**Screening crystals of space group I-42m by volume per atom**

The target is a volume per atom of 30.1 Å³, with a tolerance of 1.0 Å³, among 10 crystals of space group I-42m. Each candidate is calculated separately with PBE in VASP 6.6.1.

Every candidate has a known mean atomic mass, shown in the following table.

\begin{tabular}{lr}
\hline
candidate & mean atomic mass (u) \\
\hline
Cd3HgSe4 & 106.71 \\
Al3InN4 & 31.47 \\
HfSiO4 & 45.10 \\
Cd3HgS4 & 83.26 \\
Cd3HgTe4 & 131.03 \\
Zr2CdSnTe4 & 115.50 \\
In4BiSb3 & 129.19 \\
Zr2NbTe4 & 112.25 \\
AlIn3As4 & 83.89 \\
Zn4Se3S & 66.31 \\
\hline
\end{tabular}

In earlier results for crystals of space group I-42m, the mean atomic mass and the volume per atom mostly rise together. A higher mean atomic mass therefore points to a larger volume per atom, and that guides the choice.

The first candidate is AlIn3As4, with a volume per atom of 28.0 Å³.

Too low. The next candidate is Cd3HgSe4, whose mean atomic mass is higher at 106.71 u, and it gives 30.2 Å³.

The value is acceptably close to 30.1 Å³, which makes this crystal the answer.